## Choosing biaxial strain in the (001) plane to set the minimum direct gap of BeO (P4_2/mnm)

Question: what biaxial strain in the (001) plane gives BeO (P4_2/mnm) a minimum direct gap of 10.228 eV, within 0.030 eV? The runs below use G0W0@PBE as implemented in VASP. I used structures that had already been relaxed with PBEsol. The settings I can compute are limited to -2, -1, 0, +1 and +2 %.

Starting at 0 %, I get 9.999 eV. The value is below the target. To find the direction, I run a second point at −2 %, which gives 10.226 eV. This run, at −2 % with 10.226 eV, meets the target. I stop here after two runs.